Matching a required maximum atomic spin moment within crystals of space group R-3m

Among 9 crystals of space group R-3m, a crystal with a maximum atomic spin moment of 3.971 μB (tolerance 0.100 μB) is sought. Candidates are calculated one after the other with PBE using VASP.

In the following table, the density of states near the Fermi level known from earlier calculations is shown for each candidate.

| candidate | DOS within 0.2 eV of the Fermi level (states/eV per atom) |
|---|---|
| Hf3V2N5 | 0.51 |
| Ni4PdPt | 1.74 |
| Fe4Ni2Cu | 1.04 |
| Co3Ir | 1.33 |
| Mn2GaAg4Pb | 0.36 |
| LiMnS2 | 0.43 |
| Mn2GaAg4Sn | 0.34 |
| Zr2Co3Os | 1.15 |
| Mn2NCl | 0.59 |

The choice is guided by earlier results for crystals of space group R-3m, in which the maximum atomic spin moment is mostly smaller where the density of states near the Fermi level is higher.

1. For Mn2NCl, the first candidate, a maximum atomic spin moment of 2.739 μB is calculated.
2. The value falls short of the target. Next, Mn2GaAg4Pb is chosen for its lower density of states near the Fermi level (0.36 states/eV per atom), and 3.977 μB is obtained.

This crystal is accordingly taken as the one that was looked for, and no further crystals are examined.